## Finding the strain along [010] under uniaxial stress that gives ZrSi2O6 (C2) a target volume per atom

For ZrSi2O6 (C2), the volume per atom should come to 15.866 Å³, within 0.040 Å³. Calculations with PET-MAD-S 1.6 in UPET determine the strain along [010] under uniaxial stress needed. Calculations are available only at the following settings: 0, +1.2, +2.4 and +3.6 %.

A first calculation at 0 % yields 15.560 Å³.
The value so far is too low. Since stretching a crystal usually gives it more volume, the next run moves to +2.4 %, which gives 15.933 Å³.
With the target between the values at 0 % and +2.4 %, the setting +1.2 % is tried. It yields 15.747 Å³.
The search ends without a match. Settings +1.2 % and +2.4 % are neighbours, and their results enclose the target of 15.866 Å³, yet both miss the tolerance. Closest is +2.4 % at 15.933 Å³. Linear interpolation places the target near +2.0 %.